The search concerned ZnCdTeSe (R3m): at which thickness of a film with (11-20) faces would its band gap be 1.918 eV, within 0.020 eV? It was carried out with r2SCAN in the unnamed code. Before these calculations, the structures had been relaxed with a different method, PBE. Calculations could be performed at 6.6, 10.9, 15.3 and 19.7 Å, and at these settings alone.

The search began at 15.3 Å, where the value came out at 1.564 eV. As the result lay below the target and the direction was not yet known, a second run was made at 6.6 Å. This gave 1.920 eV. With this value inside the tolerance, the search was complete after two runs.